Al4In3As4P3 (R3m): adjusting biaxial strain in the (0001) plane to reach a chosen mean nearest-neighbour distance

We look for the biaxial strain in the (0001) plane that gives Al4In3As4P3 (R3m) a mean nearest-neighbour distance of 2.4895 Å, to within 0.0010 Å, using PBEsol in VASP 6.6.1. The setup allows runs at -1.6, -0.8, 0, +0.8 and +1.6 % and at no other settings.

First run at +0.8 %: 2.4852 Å. The value so far is too low. Since stretching a crystal usually moves its atoms apart, the next run moves to +1.6 %, which gives 2.4900 Å. This meets the target of 2.4895 Å, so no further runs are needed.